The question was at which biaxial strain in the (001) plane the band gap of SrHfO3 (I4/mcm) comes to 4.000 eV, within 0.010 eV. We answered it with PBE calculations in GPAW. The accessible settings are restricted to 0, +1.5, +3 and +4.5 %.

We started at 0 % and obtained 4.076 eV.

Starting at the limit of the range, the first run gave too high a value. The remaining settings all lie on one side of it. Of these, +1.5 % comes next. Its run gives 4.000 eV.

This lies within the tolerance of the target value. No further runs are needed.